The aim is to find the strain along [010] under uniaxial stress at which the density of TaVN2 (Imm2) reaches 11.02 g/cm³, within 0.02 g/cm³. Calculations with PBE in VASP 6.6.1 answer this. The set of possible settings was limited to -4.5, -3, -1.5 and 0 %.

A first calculation at 0 % returns 10.91 g/cm³. The result so far is too low. It is known that stretching a crystal usually lowers its density. The next run therefore uses −1.5 %. It gives 11.02 g/cm³. The result falls within the tolerance. In total, the search took two runs.